Finding the pressure that gives Sc2AlInN4 (Pmmm) the wanted band gap

Our question is this: which pressure brings the band gap of Sc2AlInN4 (Pmmm) to 0.67 eV, to within 0.01 eV? To find out, we run calculations with LDA in FLEUR. Keep in mind that the structures were first relaxed with PBEsol, and only then were the values calculated with another method. One practical point before we go on: calculations can be done only at 0, 5, 10, 15 and 20 GPa.

Our first run is at 0 GPa. It gives 0.75 eV. Here is what we know so far: the first run used the end of the range, and its value is too high. The remaining settings all lie on one side of it. Trying 5 GPa next, we get 0.72 eV.

A straight line through the last two runs reaches the target at about 13.3 GPa. The nearest setting available is 15 GPa, and it gives 0.67 eV. That is close enough to the target of 0.67 eV, so the search stops here after three runs.